The task is to find which of 11 crystals of space group R3m has an elastic constant C44 of 68.13 GPa, within 3.00 GPa. We calculate the elastic constant C44 one candidate at a time with SevenNet-l3i5+D3(BJ) in SevenNet 0.13.0.

The following table gives the mean nearest-neighbour distance of the candidates, taken from earlier calculations.

```
candidate   mean nearest-neighbour distance (Å)
ZnSiN2                                     1.78
Al2CS                                      2.03
Cs2HfI3Cl3                                 2.91
YSc5In2N8                                  2.28
TiSi4C5                                    1.89
Al5AsP4                                    2.36
ScZnInO4                                   2.04
WS2                                        2.41
Cs2PbI3Cl3                                 3.00
Cs2SnI3Cl3                                 2.92
Cs2GeI3Cl3                                 2.80
```

For crystals of space group R3m, earlier results link a larger mean nearest-neighbour distance to a lower elastic constant C44 in most cases, and the search follows this trend. First, Cs2GeI3Cl3 yields 4.14 GPa. To raise the value, we pick a crystal with a smaller mean nearest-neighbour distance, TiSi4C5 at 1.89 Å. It gives 16.33 GPa. Too low. The next choice is ZnSiN2, with a smaller mean nearest-neighbour distance of 1.78 Å, and it returns 70.04 GPa. This crystal meets the target of 68.13 GPa, so the search ends after three runs.